Here we search for the biaxial strain in the (010) plane at which the density of NiGe (Pnma) equals 8.313 g/cm³ to within 0.006 g/cm³, using AM05 in VASP. Calculations are only available at the following settings: -0.8, 0, +0.8 and +1.6 %.

At 0 %, the first run gives 8.330 g/cm³. The value so far is too high. Since stretching a crystal usually lowers its density, the next setting to try is +0.8 %, which gave 8.299 g/cm³. No available setting meets the target. The neighbouring settings 0 % and +0.8 % bracket 8.313 g/cm³, yet both miss the tolerance. Of the two, +0.8 % comes closest at 8.299 g/cm³, and linear interpolation puts the target at about +0.44 %.